Which of 12 films with (001) faces has an electron affinity of 0.856 eV, within 0.100 eV? The electron affinity is calculated with PBE in the unnamed code, one candidate at a time.

The band gap of each candidate, taken from earlier calculations, is listed below.

```
candidate        crystal structure                     film  band gap (eV)
PbSe(001)                rock salt                   12.5 Å          1.042
YSc2N3(001)                   Cmcm                    9.3 Å          0.311
GeSn(001)                     Pmma          6.3 Å, H-capped          0.561
In2MoO6(001)              P4_2/mnm                   19.3 Å          1.074
In2WO6(001)               P4_2/mnm                    9.6 Å          1.416
AgReO4(001)                 I4_1/a                    8.7 Å          2.437
RbF(001)                 rock salt                   17.2 Å          4.877
Si(001)                       Ia-3         10.0 Å, H-capped          0.407
CdSb(001)                     Pbca                    8.7 Å          0.703
Zr3HfO8(001)                  Immm                    6.9 Å          3.747
RbCl(001)                rock salt                   10.0 Å          4.684
Sr2Ca3Br10(001)                  –  11 Å, Sr at the surface          4.083
```

Previous results show that, for films with (001) faces, the band gaps and electron affinities mostly move in opposite directions: a larger band gap goes with a smaller electron affinity. The choice was made accordingly.

The first candidate is Zr3HfO8(001). Its electron affinity comes out as 3.610 eV. Since the result is too high, RbF(001) follows, its band gap being larger at 4.877 eV. It gives 0.808 eV. With this result the search ends, since this crystal is the one being looked for.